The goal is the strain along [0001] under uniaxial stress that brings the volume per atom of SrCd2As2 (P-3m1) to 26.832 Å³, within 0.010 Å³. We calculate with SevenNet-0 in SevenNet. The data set contains runs at -0.8, 0, +0.8 and +1.6 % only.

The search begins at 0 %, which gives 26.701 Å³. So far the result is too low. Because stretching a crystal usually gives it more volume, the next run uses +1.6 % and obtains 26.828 Å³. This value falls within the tolerance of the target, so the search ends here after two runs.